Selection of a crystal by band gap from crystals that contain tin

Among 9 crystals that contain tin, a crystal with a band gap of 0.261 eV, within 0.040 eV, was sought by calculating the band gap of one candidate after another with PBEsol in CP2K 2026.2.

For each candidate, the mean nearest-neighbour distance had already been calculated. These values are as follows.

```
candidate,structure,mean nearest-neighbour distance (Å)
Ca3SnO,Pm-3m,2.609
Mg2GeSnSe6,R3,2.628
Mg2GeSnO6,R3,1.981
Sr3SnO,Pm-3m,2.785
Cd2GeSnO6,R3,2.012
HfGeSn4N8,Pm,1.997
Hg2Sn2PbS5,I4/mmm,2.727
SnS2,Fd-3m,2.612
SnO2,P4_2/mnm,2.096
```

The choice was guided by earlier results for crystals that contain tin, in which a larger mean nearest-neighbour distance usually accompanied a smaller band gap.

The initial candidate, Hg2Sn2PbS5, has a calculated band gap of 0.000 eV.

This is too low, so a crystal with a smaller mean nearest-neighbour distance is taken next: Mg2GeSnSe6, with a mean nearest-neighbour distance of 2.628 Å. It gives 0.000 eV.

As the value is below the target, Ca3SnO is chosen next for its smaller mean nearest-neighbour distance of 2.609 Å, and it gives 0.000 eV.

The value being too low, the search turns to SnO2, which has a smaller mean nearest-neighbour distance (2.096 Å). Its calculated value is 0.241 eV.

Its result meets the target of 0.261 eV within the tolerance, which identifies it as the crystal sought.